# Finding the biaxial strain in the (010) plane that gives AlCu (P2_1/m) a chosen in-plane stress

This search looks for the biaxial strain in the (010) plane that gives AlCu (P2_1/m) an in-plane stress of 2.65 GPa. The tolerance is 0.30 GPa. Each run uses PET-MAD-S 1.6 in UPET. The search is limited to -2, -1, +1 and +2 %. Runs cannot be made at any other setting.

The first run is at -1 %. It gives -1.69 GPa. The value so far is too low. It is known that more stretching needs more tensile stress. The next setting is therefore +1 %. It gives 1.64 GPa.

The last two runs suggest, on a straight line, a setting of about +1.6 %. The nearest available one is +2 %. At +2 %, the value is 3.21 GPa. The search ends without a match. The results for +1 % and +2 % bracket 2.65 GPa. No setting lies between them. Neither is close enough. The best is +2 %, which gives 3.21 GPa. A line through both results crosses the target near +1.6 %.